**Selecting a crystal from crystals that contain lithium by its formation energy**

In this protocol the formation energy of 12 crystals that contain lithium is calculated one crystal after the other with PBE in VASP until one of them reaches −0.6469 eV/atom within 0.0600 eV/atom. The starting point is the mean nearest-neighbour distance of the candidates, taken from earlier calculations and given in the following table.

```json
[
  {"candidate": "Li4Cu2GeSb (P-4m2)", "mean nearest-neighbour distance (Å)": 2.626},
  {"candidate": "Li2TaNbO6 (R-3)", "mean nearest-neighbour distance (Å)": 1.998},
  {"candidate": "Li2F (CdI2 type)", "mean nearest-neighbour distance (Å)": 2.039},
  {"candidate": "Li2Co3SbO8 (R-3m)", "mean nearest-neighbour distance (Å)": 1.947},
  {"candidate": "Li3InMo2As2O14 (P-1)", "mean nearest-neighbour distance (Å)": 1.805},
  {"candidate": "LiAlPb2O6 (P4/mmm)", "mean nearest-neighbour distance (Å)": 2.267},
  {"candidate": "LiYCu4 (F-43m)", "mean nearest-neighbour distance (Å)": 2.664},
  {"candidate": "LiAgCl2 (R-3m)", "mean nearest-neighbour distance (Å)": 2.664},
  {"candidate": "Li6CuCl8 (Fm-3m)", "mean nearest-neighbour distance (Å)": 2.517},
  {"candidate": "NaLiGa2Te4 (I-4)", "mean nearest-neighbour distance (Å)": 2.732},
  {"candidate": "LiSbTe2 (R-3m)", "mean nearest-neighbour distance (Å)": 3.048},
  {"candidate": "Li2AlBS4 (I-4)", "mean nearest-neighbour distance (Å)": 2.114}
]
```

The choice of candidate follows a trend seen in earlier results for crystals that contain lithium: where the mean nearest-neighbour distance is larger, the formation energy is mostly higher as well.

The first candidate is Li2AlBS4, for which the formation energy comes out as −1.0244 eV/atom. The result is below the target, so we continue with LiAlPb2O6, a candidate with a larger mean nearest-neighbour distance (2.267 Å), and obtain −0.6593 eV/atom. That agrees with the target of −0.6469 eV/atom closely enough, so this is the crystal in question, and the search stops.